Target: a mean nearest-neighbour distance of 2.8574 Å for Bi2Sb2Se3S3 (Cm), give or take 0.0040 Å. The setting to find is the share of Se replaced by Te. Calculations are done with PBE+D3(BJ) in VASP 6.6.1. The available settings are 0, 33.3, 50, 83.3 and 100 %. There are no runs at any other setting.

The first run is at 50 % and gives 2.8020 Å.

Too low, and one run alone gives no direction. At 100 % the result is 2.8594 Å. Inside the tolerance. The search finishes after two runs.